# Finding the shear strain between [001] and [010] at which HfO2 (P2_1/c) reaches a chosen mean nearest-neighbour distance

The aim is a mean nearest-neighbour distance of 2.0691 Å for HfO2 (P2_1/c), within 0.0005 Å, by changing the shear strain between [001] and [010]. Each setting was calculated with PBE, using VASP. Keep in mind that we can only run the calculations at 0, +1.8, +3.6 and +5.4 %, so the answer has to be one of those settings.

I started at 0 %, which gives 2.0798 Å. Starting at an extreme setting has a useful consequence here: the value was too high, so every remaining candidate lies on the same side. The next run used +1.8 % and returned 2.0791 Å. The value moved toward the target, though not far enough. Going further, to +3.6 %, gives 2.0746 Å. Drawing a straight line through the last two results puts the target at roughly +5.8 %. The closest setting I could use is +5.4 %, and it gives 2.0689 Å. This result is within the tolerance, which ends the search.

Below are all the runs described above, listed in the order I made them.

| strain (%) | mean nearest-neighbour distance (Å) |
|---|---|
| 0 | 2.0798 |
| 1.8 | 2.0791 |
| 3.6 | 2.0746 |
| 5.4 | 2.0689 |